Strain along [001] under uniaxial stress required for a given density of SiGe3C4 (P-43m)

For SiGe3C4 (P-43m), the strain along [001] under uniaxial stress is varied until the calculated density equals 5.378 g/cm³ within 0.004 g/cm³. All runs use r2SCAN+D3(BJ) in VASP. Calculations are available only at the following settings: -1, 0, +1 and +2 %.

The first run, at 0 %, gives 5.352 g/cm³. With the result too low, the next setting is chosen on the side indicated by physics: stretching a crystal usually lowers its density. The run at −1 % returns 5.379 g/cm³.

The result is close enough to the target, and the search stops after two runs. For reference, interpolation between the runs gives about −0.96 % as the setting for exactly 5.378 g/cm³.